# Which biaxial strain in the (001) plane sets the volume per atom of SiO2 (rutile) to a given value

Target: volume per atom of SiO2 (rutile) equal to 7.929 Å³ within 0.020 Å³, varying biaxial strain in the (001) plane. Method PET-OMat-S, code UPET. The setting can only take the values -2, -1, 0, +1 and +2 %.

At 0 % the result is 8.050 Å³. The value so far is too high. Since stretching a crystal usually gives it more volume, the next setting to try is -2 %, which gives 7.819 Å³. From a linear estimate the target lies at about -1.0 %, so next is -1 %, the closest available. It gives 7.934 Å³. That is close enough to 7.929 Å³ to be within the tolerance, so no further runs are needed.